The aim is a band gap of 2.50 eV for GaInS3 (Cmc2_1), within 0.02 eV, by changing the biaxial strain in the (010) plane. Each setting was calculated with r2SCAN+D3(BJ), using the unnamed plane-wave code. Since the calculations can only be done at -1.5, -0.75, 0, +0.75 and +1.5 %, the question really comes down to which of these settings gets closest.

At 0 %, the starting point, the result is 2.29 eV.

That is too low, and one run alone does not tell which way to go, so the second run is at −1.5 %. It gives 2.49 eV.

This result is within the tolerance, which ends the search.